# Share of Br replaced by Cl required for a given band gap of CsPbBr3 (cubic perovskite)

The target is a band gap of 2.54 eV ± 0.03 eV for CsPbBr3 (cubic perovskite). The share of Br replaced by Cl is varied, and each setting is evaluated with HSE06@PBE in GPAW. The geometries were taken from an earlier relaxation with PBEsol. No settings other than 0, 16.7, 66.7, 83.3 and 100 % are accessible in the calculations.

At 0 %, the first calculation yielded 2.01 eV. A value that was too low was obtained with the first run, which used an extreme setting. Settings on one side only are left to be tried. 16.7 % was run next and yielded 2.05 eV. The step was too small. A run further along, at 66.7 %, resulted in 2.17 eV. This moved towards the target without reaching it. Continuing in the same direction, 83.3 % gave 2.35 eV. The last step went in the right direction but not far enough, so the next run was made further on, at 100 %. It gave 2.53 eV. The target of 2.54 eV is thereby met within the tolerance, and the search was stopped.